Among 10 crystals of space group C2/m, we seek one whose band gap is 2.099 eV, within 0.100 eV. Calculations with LDA in GPAW 26.7.0 check the candidates one at a time. The atom positions and cell shapes come from an earlier relaxation with PBEsol.

We already know the mean atomic mass of all candidates. Here it is.

| candidate | mean atomic mass (u) |
|---|---|
| CrWB8 | 32 |
| Pt6WMo2 | 172 |
| K2NaN9 | 19 |
| ScIn2Cu3O6 | 47 |
| In2Ge2O7 | 44 |
| SrScFe4Ge4 | 65 |
| ZnSiO3 | 28 |
| ScAlCu2O4 | 33 |
| Si2GePbO8 | 39 |
| Co5Pd2 | 73 |

Among crystals of space group C2/m, a higher mean atomic mass mostly goes with a smaller band gap, according to earlier results. The search uses this to pick the next candidate.

We start with ScIn2Cu3O6. The result is 0.922 eV. That falls short. Next is ZnSiO3, whose mean atomic mass is lower at 28 u. The calculation yields 2.775 eV. A straight line through the last two results puts the target at a mean atomic mass of about 35 u. Of the crystals left, ScAlCu2O4 comes closest, at 33 u. It gives 2.056 eV. This is the crystal the search was looking for.